# Adjusting pressure to set the density of Ti2SiGe (Pmmm)

For Ti2SiGe (Pmmm), the pressure giving a density of 5.770 g/cm³, within 0.030 g/cm³, was sought. The runs used PET-MAD-S 1.6 in UPET 0.3.1. Runs were available for 0, 5, 10 and 15 GPa, and only for these.

The search began at 0 GPa, which gave 5.378 g/cm³. The value so far was too low. Because pressure raises the density, the next run used 5 GPa, which gave 5.587 g/cm³. A straight line through the last two runs reached the target at about 9.4 GPa. The nearest available setting was 10 GPa, which gave 5.777 g/cm³. With this the target of 5.770 g/cm³ was met within the tolerance, and the search stopped.